# Setting pressure so that NiAu3 (Cu3Au type) has the wanted density

Which pressure gives NiAu3 (Cu3Au type) a density of 17.69 g/cm³, within 0.04 g/cm³? Each run is an EAM calculation in LAMMPS 22 Jul 2025. Only the settings 0, 2, 4, 6 and 8 GPa are open for runs.

Run 1 at 0 GPa yields 17.30 g/cm³.

Current value: too low. It is known that pressure raises the density. This points to 4 GPa as the next setting, and it gives 17.71 g/cm³. That lies close enough to the target of 17.69 g/cm³, and the search stops here after two runs.